Tuning the volume per atom of InP (zinc blende) by biaxial strain in the (111) plane

For InP (zinc blende), the biaxial strain in the (111) plane that gives a volume per atom of 25.6 Å³, within 0.1 Å³, is sought with Vashishta calculations in LAMMPS. The search is limited to runs at -1, 0, +1 and +2 %.

At 0 %, the result is 25.3 Å³. The current value is too low. As stretching a crystal usually gives it more volume, the search steps to +2 % and obtains 25.9 Å³. A straight line through the last two runs reaches the target at about +1.0 %. The nearest available setting, +1 %, gives 25.6 Å³. The result lies within tolerance, and the search is complete after three runs.